For Ti3Nb2C2N3 (Imm2), the share of Ti replaced by Hf was sought at which the volume per atom equals 11.2 Å³, within 0.1 Å³. The answer was obtained from r2SCAN calculations in VASP 6.6.1. Runs can only be carried out at the following settings: 0, 33.3, 66.7 and 100 %.

A value of 10.3 Å³ was obtained from the first run, at 0 %.

Since the first run already used an extreme setting and its value came out too low, the search could only continue in one direction. The next run was made at 66.7 %, which gave 11.1 Å³.

This agrees with the target of 11.2 Å³ within the tolerance. In total, two runs were made.